### Screening crystals that contain aluminium for a target Young's modulus

To find which of 11 crystals that contain aluminium reaches a Young's modulus of 92.44 GPa, to within 7.00 GPa, the candidates go through PET-OMAD-S calculations in UPET one at a time. Earlier calculations supply one number per candidate, the formation energy:

```
candidate,formation energy (eV/atom)
Al3GaAs3P (R3m),-0.4178
Al4As3P (P-43m),-0.4616
Al3GaPN3 (P3m1),-0.8394
MgSc2AlAg4 (P4/nmm),-0.3271
Al7InSb7As (Cm),-0.1390
AlGaInSb3 (Imm2),-0.0955
YAlN2 (R-3m),-1.4158
ZrTa3Al2C2 (P3m1),-0.6220
AlGa3P4 (P-4m2),-0.4425
AlIn2SbAs2 (I-4m2),-0.1956
AlGaIn3As3P2 (Cm),-0.2722
```

Within crystals that contain aluminium, earlier results link a higher formation energy to a lower Young's modulus in most cases. That link steers the choice.

1. First up is YAlN2, which gives 244.69 GPa.
2. The value is above the target, so the next choice is Al4As3P, with a higher formation energy of -0.4616 eV/atom, and it gives 95.09 GPa.

This crystal meets the target, and the search stops here.